The pressure is adjusted until the lattice parameter a of B6P (R-3m) lies within 0.0030 Å of 5.9751 Å. Each run uses PBE as implemented in Quantum ESPRESSO 7.5. Runs could be carried out at 0, 1.5, 3 and 6 GPa and at no other setting.

At 0 GPa, the result is 5.9908 Å. It is known that pressure usually shortens the lattice parameters. With the current value too high, this fixes the side on which the next setting lies. The run at 1.5 GPa gave 5.9770 Å. With this result, the target of 5.9751 Å is met within the tolerance. The search is complete.